### Setting the linear thermal expansion coefficient at 300 K of RbBr (rock salt) through the pressure

For RbBr (rock salt), the pressure is sought at which the linear thermal expansion coefficient at 300 K comes to 27.0 ×10⁻⁶/K within 2.0 ×10⁻⁶/K. The runs use PET-OMAD-S in UPET 0.3.1. Calculations are available only at the following settings: 0, 1.5, 3 and 4.5 GPa.

A first run is made at 0 GPa. It gives 43.6 ×10⁻⁶/K.

A value that is too high at an extreme setting leaves one direction open. The search moves to 1.5 GPa, which gives 27.2 ×10⁻⁶/K. The result meets the target of 27.0 ×10⁻⁶/K within the tolerance, so no further run is needed. The search took two runs.